## Search among crystals that contain tungsten for a wanted mean nearest-neighbour distance

Using UPET with PET-OMat-S, the mean nearest-neighbour distance was computed candidate by candidate to find which of 14 crystals that contain tungsten comes to 1.880 Å within 0.030 Å.

The mean atomic mass is already known for every candidate and is listed below.

```
candidate     structure  mean atomic mass (u)
TiCu2AgW           I4mm                    93
CrRh10W              Cm                   105
Ta2VW3C6             Cm                    86
HfTiW2O10          Pmm2                    54
W4N3             I4/mmm                   111
Hf4W2SiGeO16      P-4m2                    60
TaNbW2S8           Cmmm                    75
HfAl2W3C2          P3m1                   101
NbW4             I4/mmm                   166
Co7W               Pmm2                    75
MnW                Cmm2                   119
Hf3Al2W3C4         P3m1                    99
Ni2W3              Immm                   134
Ta2PtWSi4            Pm                   107
```

Among crystals that contain tungsten, a higher mean atomic mass has mostly gone with a larger mean nearest-neighbour distance in earlier results, and the choice of candidates follows this trend.

To begin, W4N3 is taken, giving a mean nearest-neighbour distance of 2.141 Å. The value lies above the target. The search therefore moves to Ta2VW3C6, whose mean atomic mass of 86 u is lower, and obtains 2.199 Å. This step, to Ta2VW3C6, took the result away from the target despite the rule of thumb, and the mean atomic mass is therefore not all that matters. As the value is above the target, HfTiW2O10 is chosen next for its lower mean atomic mass of 54 u, and it gives 1.900 Å. The search thus ends with this crystal, which meets the target within the tolerance.